Finding a target effective electron mass among crystals of space group R3m

The task is to find, among 14 crystals of space group R3m, a crystal with an effective electron mass of 0.361 mₑ, within 0.050 mₑ. Candidates are calculated one after another with WC in SIESTA 5.4.2.

Earlier calculations give the band gap for each candidate, as shown below.

```
candidate    band gap (eV)
SrHfO3               3.651
Zn3Cd2Se2S3          0.824
KClO3                4.507
KNbO3                1.839
ZrTiPb2O6            2.494
CaHfO2F2             4.535
ZnPbSeS              0.386
RbClO3               4.608
Zn3Be2Se2S3          2.156
NaAgCl2              2.239
ScZnInO4             1.828
ZrGe2N4              0.706
Al7Sb2As2P3          0.306
CsClO3               4.726
```

In earlier results for crystals of space group R3m, the band gap and the effective electron mass mostly rise together: a larger band gap goes with a larger effective electron mass. This is used to select the next candidate.

Starting with Zn3Be2Se2S3, the effective electron mass is found to be 0.202 mₑ.

The value is below the target, which points to a larger band gap. Accordingly, ZrTiPb2O6 (band gap 2.494 eV) is calculated and gives 0.959 mₑ.

According to a straight line through the last two points, the target lies at a band gap of about 2.227 eV. The remaining candidate closest to this is NaAgCl2 (2.239 eV), giving 0.389 mₑ.

Since this is within the tolerance, this crystal is the one that was looked for.